The search covers 16 crystals that contain nitrogen. Its aim is a density of 5.248 g/cm³, within 0.200 g/cm³. Each step is one calculation with r2SCAN+rVV10 in VASP 6.6.1.

The candidates and their known mean atomic masses are listed below.

| candidate | structure | mean atomic mass (u) |
|---|---|---|
| Ga2PN | P3m1 | 46.11 |
| Sc2AlN3 | Immm | 26.49 |
| ScAlN2 | P4/mmm | 24.99 |
| YGaN2 | P3m1 | 46.66 |
| YSc2InN4 | I4/mmm | 43.71 |
| Al2B4PN5 | Cm | 16.52 |
| GaAlN2 | P3m1 | 31.18 |
| ZrGeN2 | R-3m | 47.97 |
| TaW2N3 | P-6m2 | 98.44 |
| AlBN2 | C2/m | 16.45 |
| GaPN2 | P-62m | 32.18 |
| Ga2BSbN2 | P3m1 | 50.01 |
| CrRuCN | P6_3mc | 44.77 |
| InBPN | P-6m2 | 42.65 |
| GaH2N | P3m1 | 21.44 |
| Ga3B3PN5 | P3m1 | 28.55 |

Among crystals that contain nitrogen, a higher mean atomic mass mostly goes with a higher density. This rule comes from earlier results. It is used to pick the next candidate.

1. The calculation for Al2B4PN5 comes first. Its density is 2.687 g/cm³.
2. The result falls short. Next comes GaPN2, with a higher mean atomic mass of 32.18 u. The calculation gives 4.542 g/cm³.
3. If the last two results are joined by a straight line, the target corresponds to a mean atomic mass of roughly 38.14 u. Among those not yet calculated, InBPN (42.65 u) is nearest, and the result is 4.081 g/cm³.
4. The result for InBPN moved away from the target. This runs against the rule of thumb. So the mean atomic mass is not all that counts. The search goes on. A result that is too low calls for a higher mean atomic mass. The candidate ZrGeN2 has 47.97 u. It yields 6.180 g/cm³.
5. The last two results, joined by a straight line, suggest a mean atomic mass of about 45.61 u. Among those left, Ga2PN (46.11 u) is closest, and it gives 4.951 g/cm³.
6. A result that is too low calls for a higher mean atomic mass. The candidate YGaN2 has 46.66 u. It yields 5.254 g/cm³.

This is the crystal sought. The search stops after six runs.